Screening crystals of three elements for a target minimum direct gap

We search 10 crystals of three elements for a crystal with a minimum direct gap of 2.70 eV, accepting deviations up to 0.10 eV. Each candidate is calculated separately with LAK in VASP. Before these calculations, the crystal structures had been relaxed with PBEsol.

The table below gives the known mean atomic mass of all candidates.

```
candidate          mean atomic mass (u)
TaBiO4 (Cmmm)                      75.7
GaInO3 (P6_3/mmc)                  46.5
HfTiO4 (Pmmm)                      48.4
ZnCd3Se4 (Cmmm)                    89.8
Al2SbAs (F-43m)                    62.7
V3Al3N8 (R3)                       24.7
CdHg3S4 (P3m1)                    105.3
GaInO3 (R3c)                       46.5
Si5CN8 (I-4)                       18.9
ZnBeSe2 (P3m1)                     58.1
```

Since earlier results for crystals of three elements show a smaller minimum direct gap mostly accompanying a higher mean atomic mass, this relation serves as a guide in the search.

The calculation for ZnCd3Se4, the first candidate, yields 0.43 eV.

To raise the value toward the target, a crystal with a lower mean atomic mass is chosen next: GaInO3 (R3c), at 46.5 u, which gives 2.76 eV.

The search thus ends with GaInO3 (R3c), whose value of 2.76 eV meets the target within the tolerance. It took two runs.